Matching a wanted band gap within crystals that contain indium

Among 16 crystals that contain indium, one with a band gap of 0.61 eV, within 0.05 eV, is sought. Candidates are calculated one at a time with WC in Quantum ESPRESSO. The structures used here are those relaxed with PBEsol. The candidates, with their known mean atomic mass:

| candidate | mean atomic mass (u) |
|---|---|
| MgGaInO4 (R3m) | 38.98 |
| InCuO2 (P3m1) | 52.59 |
| InAu4Bi (P-6m2) | 185.28 |
| BaInBi (I4_1md) | 153.71 |
| GaInBiP (Cm) | 106.12 |
| GaIn3P4 (Amm2) | 67.26 |
| Ga2InN3 (I-4m2) | 49.38 |
| InCuPt2 (P4/mmm) | 142.13 |
| In2AsN (R3m) | 79.64 |
| Al3Ga2InP6 (Cm) | 43.42 |
| Sc3AlInN5 (R3m) | 34.67 |
| In3P2N (P3m1) | 70.07 |
| YSc2In3N6 (P3m1) | 50.61 |
| Al3Ga2InAs3P3 (P1) | 54.41 |
| In2HgS4 (I-4) | 79.78 |
| Al3InAs4 (Cm) | 61.93 |

Earlier results for crystals that contain indium show that a higher mean atomic mass mostly goes with a smaller band gap. This guides the choice among the candidates.

1. Al3Ga2InP6 comes first and gives 1.35 eV.
2. Too high. Next is GaInBiP, whose mean atomic mass is higher at 106.12 u, giving 0.00 eV.
3. The last two results, joined by a straight line, reach the target at a mean atomic mass of about 77.79 u. Of the remaining crystals, In2AsN with 79.64 u is closest. It gives 0.00 eV.
4. To bring the value up, Ga2InN3 with a lower mean atomic mass (49.38 u) is calculated next: 0.59 eV.

The value falls inside the tolerance, so the search stops with this crystal.